The band gap of crystals of space group C2 that contain oxygen: a search for a given value

Among 9 crystals of space group C2 that contain oxygen, a crystal with a band gap of 4.892 eV within 0.200 eV is sought. The candidates are calculated one after another with LAK in VASP 6.6.1. The geometries used here had been obtained beforehand by relaxation with PBEsol. The mean atomic mass is already known for each candidate and is listed in the following table.

| candidate | mean atomic mass (u) |
|---|---|
| Si3PbO8 | 34.95 |
| Tl3Cu5O4 | 82.91 |
| K2SnPbO3 | 64.59 |
| ScInSi2O7 | 29.81 |
| Si3GeO8 | 23.74 |
| LaYTaNbO8 | 52.47 |
| In3Cu5O4 | 60.52 |
| Si3SnO8 | 27.58 |
| Si4GeSnO12 | 27.54 |

Earlier results indicate that, within crystals of space group C2 that contain oxygen, the band gap mostly falls as the mean atomic mass rises: those with a higher mean atomic mass have a smaller band gap. The search was directed on this basis.

For In3Cu5O4, the first crystal calculated, the band gap comes out as 0.000 eV. The value is too low, and Si3GeO8, having a lower mean atomic mass of 23.74 u, is therefore examined. It gives 5.399 eV. A straight line through the last two results places the target at a mean atomic mass of about 27.19 u. Of the remaining candidates, Si4GeSnO12 comes nearest (27.54 u) and gives 4.585 eV. After three runs, the search was concluded without a match. A mean atomic mass between 23.74 u and 27.54 u is indicated for the sought crystal by the guiding rule and the data collected, but no untried candidate lies within that range. The nearest result was that of Si4GeSnO12, 4.585 eV.